# Crystals that contain barium screened by formation energy

One candidate at a time, MACE-MPA-0 calculations in MACE give the formation energy of 13 crystals that contain barium until one reaches -3.3065 eV/atom, within 0.1000 eV/atom.

Known from earlier calculations, the volume per atom values of the candidates are as follows.

```
candidate	volume per atom (Å³)
BaPbSO2 (P4/mmm)	20.5
BaSr2Ca3Hg4 (Pm)	34.8
BaSrZr2O6 (Fm-3m)	15.1
Ba3Hf2PbO9 (P4/mmm)	15.4
Ba4TaNbAl2O12 (I4/mmm)	13.4
BaHfIr6Si4 (P6/mmm)	16.7
Ba2LaRuO6 (R-3)	16.1
Ba2CaTi3O9 (Amm2)	12.9
BaSn (Cmcm)	39.6
BaSrBi5Sb (P4/mmm)	33.2
BaZrO2 (R3m)	19.9
BaHfAg2O4 (C2/m)	18.5
BaCa2PbS (P4/mmm)	36.0
```

In earlier results on crystals that contain barium, volumes per atom and formation energies mostly rise together: a larger volume per atom, a higher formation energy. That guides the choice.

BaHfAg2O4 comes first, with a formation energy of -2.1401 eV/atom. Above target, so Ba2CaTi3O9 is chosen for its smaller volume per atom of 12.9 Å³. It yields -3.2241 eV/atom. This is the crystal that was looked for.